Calculations with G0W0@PBE in VASP were used to determine at which strain along [001] under uniaxial stress the band gap of HfSeS (P2_1/m) came to 1.14 eV, within 0.01 eV. The structures used here had previously been relaxed with PBE+D3(BJ). The calculations were restricted to the settings -1.6, -0.8, 0, +0.8 and +1.6 %, and no other values were accessible.

The search began at 0 %, which gave 1.26 eV. The value lay above the target, but one run did not indicate the direction of change. A second run at +0.8 % gave 1.29 eV.

Since the last step had led away from the target, the search turned to the other side, to −0.8 %, which gave 1.20 eV. A linear estimate from the last two runs put the target at about −1.87 %, so the next run was made at the nearest available setting, −1.6 %. It gave 1.14 eV. That value was close enough to 1.14 eV, and no further runs were made. In total the search took four runs.